Which of 13 crystals that contain magnesium has a density of 5.581 g/cm³, within 0.100 g/cm³? To find out, the density is calculated for one candidate at a time with PET-OMAD-S in UPET.

Each candidate's mean atomic mass, known beforehand, appears in the table that follows.

| candidate | mean atomic mass (u) |
|---|---|
| Mg3Sn3SeS5 (P3m1) | 55.7 |
| MgAlAg2 (Heusler) | 66.8 |
| SrMg3Se4 (Pm-3m) | 59.6 |
| Mg5Zn5Au2 (Pm) | 70.2 |
| MgZn3Se2S2 (Cm) | 55.3 |
| MgHg2SeS2 (I-4m2) | 94.8 |
| MgZn2N2 (P-3m1) | 36.6 |
| Mg2Hg2Te3Se (Pm) | 113.9 |
| MgPbTeSe (P3m1) | 109.5 |
| MgZn5As4 (P-42m) | 65.1 |
| Mg2Zn3TeS4 (R3m) | 50.1 |
| MgCdAsCl (P-6m2) | 61.8 |
| MgGeTe3 (Pm) | 95.9 |

In earlier results for crystals that contain magnesium, a higher mean atomic mass has mostly been accompanied by a higher density. We use this trend to decide which of the candidates to examine.

The first candidate is Mg2Hg2Te3Se, and its density comes out as 5.849 g/cm³. Since the value lies above the target, we turn to a crystal with a lower mean atomic mass, namely MgGeTe3 with 95.9 u, and obtain 5.520 g/cm³. This is within the tolerance around the target of 5.581 g/cm³, so the crystal sought has been found.